The aim was a density of 4.934 g/cm³ for NaLaTi2O6 (Amm2), with a tolerance of 0.010 g/cm³, reached by varying the biaxial strain in the (010) plane. All runs were done in SevenNet at the SevenNet-0+D3(BJ) level. Runs were available for -2.4, -1.2, 0, +1.2 and +2.4 %, and only for these.

The first run, at +2.4 %, gave 4.851 g/cm³.

The value so far was too low. Because stretching a crystal usually lowers its density, the next run used 0 %, which gave 5.005 g/cm³.

A linear estimate from the last two runs put the target at about +1.1 %. The run was made at +1.2 %, the closest setting available, and gave 4.928 g/cm³.

The search ended here, since the result was within the tolerance.